Among 12 crystals that contain gallium, one with a minimum optical phonon frequency of 51.32 cm⁻¹ (tolerance 3.00 cm⁻¹) is sought. The minimum optical phonon frequency is calculated candidate by candidate using PET-MAD-S 1.6 in UPET. The bulk modulus of each candidate, known from earlier calculations, is listed below.

```
candidate           bulk modulus (GPa)
BaLiGaF6 (P312)                   54.2
GaAlAs2 (R3m)                     66.5
Al6GaSbAs6 (Cm)                   64.1
Ga2InSb3As2P4 (P1)                45.6
ScAlGa2N4 (Pm)                   178.0
Ga2CS (P3m1)                      92.8
AlGa4InP6 (P3m1)                  76.8
Al2GaInSb4 (Pm)                   47.9
GaB2P3 (P3m1)                    126.4
AlGa2As2P (P3m1)                  69.2
Hf2GaC (R-3m)                    136.8
GaIn3Sb4 (Pmm2)                   43.7
```

Earlier results for crystals that contain gallium show that those with a higher bulk modulus mostly have a higher minimum optical phonon frequency, which guides the choice of candidate.

The search starts with GaB2P3, which gives 113.04 cm⁻¹. As the result is too high, the search moves to a lower bulk modulus, choosing Al2GaInSb4 (47.9 GPa). This gives 34.57 cm⁻¹. The last two results, joined by a straight line, reach the target at a bulk modulus of approximately 64.7 GPa. The next candidate is therefore Al6GaSbAs6 (64.1 GPa), giving 60.37 cm⁻¹. On a linear estimate, the target corresponds to a bulk modulus near 58.4 GPa. Among the remaining crystals BaLiGaF6 is closest, at 54.2 GPa, and its result is 52.57 cm⁻¹. The search is complete after four runs, as this is the crystal sought.